A target Fermi velocity sought within crystals of two elements

This entry records the search for a crystal, among 8 crystals of two elements, with a Fermi velocity of 2.05 ×10⁵ m/s, within 0.20 ×10⁵ m/s. The Fermi velocity is calculated with BLYP in VASP 6.6.1, one candidate at a time. All structures used here were previously relaxed with PBE. The table below gives the known mean atomic mass for every candidate.

```
candidate	structure	mean atomic mass (u)
TiCu	P4/nmm	55.7
GeSn	R-3m	95.7
InAg3	Cu3Au type	109.6
FeNi3	I4/mmm	58.0
GaBi	P4/nmm	139.4
TiS	WC type	40.0
CrTe	rock salt	89.8
CuPt	R-3m	129.3
```

Previous results for crystals of two elements suggest that the Fermi velocity is mostly higher when the mean atomic mass is higher, and the candidates are chosen accordingly.

The initial calculation, for GaBi, returns 6.21 ×10⁵ m/s. That is too high, so the next candidate has a lower mean atomic mass: CrTe, at 89.8 u. It gives 6.79 ×10⁵ m/s. For CrTe the value moved in the wrong direction. This indicates that the mean atomic mass does not fully determine the result, and the search goes on. With the value too high, TiS is chosen next for its lower mean atomic mass of 40.0 u. The calculation returns 2.14 ×10⁵ m/s. The result is within the tolerance, and the search ends with this crystal.